## A target density among crystals of space group Cmcm that contain oxygen

The aim is to find, among 10 crystals of space group Cmcm that contain oxygen, one with a density of 7.223 g/cm³, within a tolerance of 0.100 g/cm³. The calculations use LDA in SIESTA and are done one candidate at a time.

The table below gives the mean atomic mass of every candidate, which is known beforehand.

| candidate | mean atomic mass (u) |
|---|---|
| Ba2SrO3 | 68 |
| CaRuO3 | 38 |
| BaZnSO | 63 |
| MoO3 | 36 |
| CaPtO3 | 57 |
| CdSO4 | 35 |
| Pb3SO6 | 75 |
| CuAgO | 62 |
| Pb2O3 | 92 |
| CaSO4 | 23 |

The choice is guided by what earlier results show for crystals of space group Cmcm that contain oxygen: where the mean atomic mass is higher, the density is mostly higher as well.

Starting with Ba2SrO3, we obtain 6.202 g/cm³. Too low. Moving to a higher mean atomic mass, the search takes Pb3SO6, at 75 u, which returns 7.260 g/cm³. This crystal is the one the search was for. It took two runs to find it.